Calculations (PET-OMat-S+D3(BJ), UPET) are used to find at which pressure the volume per atom of HgF (I4/mmm) equals 18.79 Å³, to within 0.04 Å³. The available settings are limited to 0, 0.5, 1 and 1.5 GPa.

A first run at 0 GPa gives 19.08 Å³. Result so far: too high. It is known that pressure lowers the volume per atom. Accordingly, 0.5 GPa was run next and gave 18.80 Å³. Result accepted: 0.5 GPa gives 18.80 Å³, after two runs in all.